# Selecting a crystal with a set minimum direct gap from crystals that contain silicon

The search covers 11 crystals that contain silicon and looks for a minimum direct gap of 6.9 eV within 0.2 eV. Each candidate is calculated in turn with PBE+D3 in CP2K. From earlier calculations, the candidates have the following values of mean nearest-neighbour distance:

```
candidate,mean nearest-neighbour distance (Å)
Si3SnC4 (P-43m),1.95
Al2SiO5 (P-1),1.73
Si3SnO8 (C2),1.66
SiC (zinc blende),1.89
Si2GeSnO8 (Pmmm),1.84
SiO2 (Fddd),1.62
MgSiP2 (I-42d),2.32
SiC (R3m),1.89
SiSnC2 (P6_3mc),1.96
SiO2 (P3_121),1.63
SiSn3C4 (P-43m),2.03
```

Among crystals that contain silicon, earlier results show that a larger mean nearest-neighbour distance mostly goes with a smaller minimum direct gap. This guides the choice of candidates. Si3SnO8 comes first and gives 3.4 eV. The result lies below the target, so the search moves to a smaller mean nearest-neighbour distance. SiO2 (Fddd), at 1.62 Å, gives 6.8 eV. This crystal is the one sought, and the search ends.